Finding a target electron affinity among films that contain indium

Which of 12 films that contain indium has an electron affinity of 4.41 eV, within 0.02 eV? We calculate the electron affinity for one candidate at a time, with PBE+D4 in CP2K 2026.2. We did not relax the structures again. They had been relaxed with PBE before. The band gap of every candidate is known from earlier calculations. Here they are.

```
candidate        crystal structure    film  band gap (eV)
In2AsP(11-20)                  R3m   6.4 Å          0.640
InN(110)               zinc blende   7.1 Å          0.614
InAs(110)              zinc blende   6.5 Å          0.526
GaInAsP(11-20)                 R3m  10.3 Å          0.948
InCuSe2(110)                 I-42d   6.2 Å          0.862
CuInS2(110)                  I-42d   5.9 Å          0.937
Al4InAs2P3(010)                 Cm   4.0 Å          2.084
AlIn2N3(100)                Cmc2_1  15.4 Å          0.796
LuInO3(100)                   C2/m   5.8 Å          2.066
In2SbAs(100)                Pmn2_1   6.8 Å          0.445
Ga2InAsP2(100)                Imm2   8.1 Å          1.271
Al2InAs2P(100)                Imm2   4.1 Å          1.933
```

The band gap helps us here. In earlier results for films that contain indium, crystals with a larger band gap mostly had a smaller electron affinity. The search begins with In2AsP(11-20), which gives 4.37 eV. The result is too low. A crystal with a smaller band gap should help. We choose InAs(110), at 0.526 eV, and get 4.40 eV. The result is close enough to 4.41 eV, and the search stops here.